Finding the share of C replaced by P that gives TaNbC2 (P-6m2) the wanted volume per atom

I want to know at which share of C replaced by P the volume per atom of TaNbC2 (P-6m2) comes to 18.575 Å³, within 0.300 Å³. To find out, I run PET-OMat-S calculations in UPET. The settings at which I am able to carry out runs are 0, 33.3, 50, 83.3 and 100 %.

At 33.3 % the calculation gives 15.447 Å³.

The value is too low. With only one run I cannot tell in which direction to move, so I try 83.3 % next and obtain 18.563 Å³. This result lies within the tolerance of the target value, so no further run is needed.